We look for the strain along a shortest lattice vector under uniaxial stress that brings the band gap of InS (single layer) to 1.726 eV, within 0.020 eV, using PBEsol calculations in GPAW 26.7.0. Each candidate setting must come from this list: 0, +1.5, +3 and +4.5 %.

We start at +1.5 % and obtain 1.837 eV.

We are above the target but cannot yet tell which way to move, so the next run uses +3 % and returns 1.730 eV. That is within the tolerance, so the search stops here.